To find the share of As replaced by P that brings the lattice parameter a of Al5Sb2As3 (C2) to 13.107 Å (within 0.020 Å), a series of PBE calculations was run in GPAW. Runs are available only at 0, 33.3, 66.7 and 100 %.

A first calculation at 66.7 % returns 12.986 Å. Since the value is too low and the direction is not yet known, a second run was made at 0 %. It gives 13.228 Å. Drawing a straight line through the last two results puts the target near 33 %. At 33.3 %, the nearest setting available, the result is 13.099 Å. That is within tolerance of the target, so the search stops here.